Among 12 crystals of space group Imm2, we look for a formation energy of -1.24 eV/atom, within 0.10 eV/atom. Calculations with LDA in the unnamed code handle one candidate at a time. The following table shows the volume per atom of each candidate. These values come from earlier calculations.

| candidate | volume per atom (Å³) |
|---|---|
| ZrTiV2O8 | 10.30 |
| TiV2RuO8 | 9.72 |
| TaNbN2 | 10.46 |
| TiNbV2O8 | 10.09 |
| Si2Ge3C | 17.11 |
| Si5Ge2C3 | 14.19 |
| BaCaRu2O6 | 11.59 |
| Y4Te4SeS | 32.78 |
| CuRhF8 | 11.45 |
| FeCoNi | 10.23 |
| YSc2In2N5 | 12.06 |
| ZnHg2Te3 | 31.01 |

Past calculations on crystals of space group Imm2 point to a trend. A larger volume per atom mostly comes with a higher formation energy. This guides the choice of candidates.

Starting with ZnHg2Te3, we get -0.22 eV/atom.

That is too high, so the next candidate should have a smaller volume per atom. The choice is Si2Ge3C, whose volume per atom is 17.11 Å³. It gives 0.19 eV/atom.

Against expectation, the result for Si2Ge3C drifts away from the target. So the volume per atom is only part of the picture. The search carries on. Since the value is too high, TiV2RuO8 is calculated next for its smaller volume per atom of 9.72 Å³. The result is -2.55 eV/atom.

By a linear estimate, the target sits at a volume per atom of about 13.25 Å³. The best match left is Si5Ge2C3, whose volume per atom is 14.19 Å³. The calculation gives 0.53 eV/atom.

Following a straight line through the last two points leads to a volume per atom of about 11.62 Å³. Among the remaining crystals, BaCaRu2O6 is closest, at 11.59 Å³. It yields -2.11 eV/atom.

A linear estimate from the last two results points to a volume per atom near 12.45 Å³. The closest remaining candidate is YSc2In2N5, with 12.06 Å³. Its result is -1.26 eV/atom.

That makes this crystal the answer. It took six runs to find it.